Worked exercise: from a list of 16 crystals of space group Pmmm, identify one with a maximum zone-centre phonon frequency without LO shift of 140.5 cm⁻¹, give or take 30.0 cm⁻¹. The calculations use PET-OMat-S in UPET 0.3.1 and are done one by one.

We start from the following table, which gives the known mean atomic mass of each candidate.

```
candidate    mean atomic mass (u)
MnFeNi2                        57
Cr3SnO8                        34
Fe2Ni3Ru3                      74
Nb3WO8                         49
CoNiPdRu                       81
Cu3Pt3Si2                     104
ScCoH2                         26
NiRu3                          90
ZrNbNi2Si4                     52
Co3Ag                          71
Mn3Co3Ni2N2                    49
CsGeI2Cl                       99
Ge2Sn2TeSe3                    93
TiTaPtRu                      131
Al4NiCu3                       45
ZrTa3Si4                       93
```

Among crystals of space group Pmmm, a higher mean atomic mass has mostly gone with a lower maximum zone-centre phonon frequency without LO shift in earlier results, and this guides which candidate to try.

1. Take Fe2Ni3Ru3 first. Its calculated maximum zone-centre phonon frequency without LO shift is 249.2 cm⁻¹.
2. To bring the value down, we move to NiRu3, whose mean atomic mass of 90 u is higher. Its result is 225.3 cm⁻¹.
3. Since the value is too high, we choose CsGeI2Cl, with a higher mean atomic mass of 99 u, and obtain 130.7 cm⁻¹.

That matches the target of 140.5 cm⁻¹, so this crystal is the one sought.